Choosing the strain along [010] under uniaxial stress that gives Na6SbPTe8 (Amm2) a target volume per atom

The task in this exercise is to find the strain along [010] under uniaxial stress that brings the volume per atom of Na6SbPTe8 (Amm2) to 31.742 Å³, to within 0.008 Å³, using r2SCAN as implemented in VASP 6.6.1. Calculations are available only at the following settings: 0, +0.5, +1 and +1.5 %.

To start, we try 0 %, which gives 31.613 Å³. So far the result is too low. We know that stretching a crystal usually gives it more volume. Following that, the next run uses +1 % and yields 31.746 Å³. We have reached the target of 31.742 Å³ within the tolerance, so we stop. Between the runs, an interpolation puts exactly 31.742 Å³ at roughly +0.970 %.